Finding the pressure at which Li16Sb2N8O (R-3) reaches a set minimum direct gap

Calculations with WC in GPAW determine at which pressure the minimum direct gap of Li16Sb2N8O (R-3) reaches 2.477 eV, to within 0.020 eV. Before these calculations, all structures had been relaxed with PBE. Calculations are available only at 0, 3, 6 and 9 GPa.

Starting at 0 GPa, the value is 2.342 eV.

Since the first run sat at the edge of the available settings and fell short of the target, the search can move in one direction only. 3 GPa comes next and yields 2.480 eV.

The result lies close enough to 2.477 eV, within the tolerance, and the search is complete.

Exactly 2.477 eV would follow at about 2.93 GPa, by interpolation between the runs.